There are 10 crystals that contain tellurium to choose from. We look for one with a volume per atom of 26.9 Å³, within 0.4 Å³. The volume per atom is calculated with BLYP+D4 in the unnamed plane-wave code, one candidate at a time.

The table below lists the candidates with their known mean atomic mass.

```
candidate    structure  mean atomic mass (u)
HgTe       zinc blende                164.09
TiTe2        CdI2 type                101.02
MgTe          wurtzite                 75.95
CdTe       zinc blende                120.00
PbTe         rock salt                167.40
MoTe2         P6_3/mmc                117.05
PbTe         CsCl type                167.40
BeTe       zinc blende                 68.31
SnTe         rock salt                123.16
InTe         rock salt                121.21
```

For crystals that contain tellurium, earlier results link two properties. A higher mean atomic mass mostly comes with a larger volume per atom. We pick candidates with this in mind. First comes BeTe. The calculated volume per atom is 22.0 Å³. We are below the target. Next is TiTe2, with a higher mean atomic mass of 101.02 u. Its result is 27.1 Å³. The result is close enough to the target. This crystal is the answer.